Of 12 crystals of space group P4/mmm, the aim was to identify one with a transverse speed of sound of 3.65 km/s, to within 0.09 km/s. The transverse speed of sound was obtained with MACE-MPA-0 in MACE, candidate by candidate. The table below lists the mean nearest-neighbour distance of the candidates, as obtained in earlier calculations.

| candidate | mean nearest-neighbour distance (Å) |
|---|---|
| NbCo2Rh | 2.645 |
| Y2PN | 2.664 |
| InNi2Cu | 2.634 |
| MnFeNi6 | 2.497 |
| V13Ni3 | 2.555 |
| Sr2NbSnO6 | 2.217 |
| Ta3Co2Cu | 2.681 |
| NbVC2 | 2.174 |
| Re2MoO9 | 1.895 |
| La2ScTiO6 | 2.150 |
| FeCu | 2.502 |
| InPt2Ir | 2.838 |

Among crystals of space group P4/mmm, earlier results had shown that a larger mean nearest-neighbour distance was mostly accompanied by a lower transverse speed of sound. I used this to choose the next candidate.

Starting with NbVC2, the transverse speed of sound was found to be 5.09 km/s. To bring the value down, the search moved to a larger mean nearest-neighbour distance: InNi2Cu, with 2.634 Å, gave 2.56 km/s. Based on a linear estimate from the last two results, the target corresponded to a mean nearest-neighbour distance of about 2.436 Å. Next came MnFeNi6, the nearest remaining candidate (2.497 Å), which gave 3.42 km/s. Since the result was too low, the next candidate was chosen with a smaller mean nearest-neighbour distance. This was Sr2NbSnO6 (2.217 Å), which gave 3.53 km/s. The closest value obtained was 3.53 km/s, for Sr2NbSnO6. The results up to that point, read together with the rule used to choose candidates, indicated that the wanted crystal would have a mean nearest-neighbour distance between 2.174 Å and 2.217 Å. Because no remaining candidate had a mean nearest-neighbour distance within that range, the search was concluded after four runs without a match.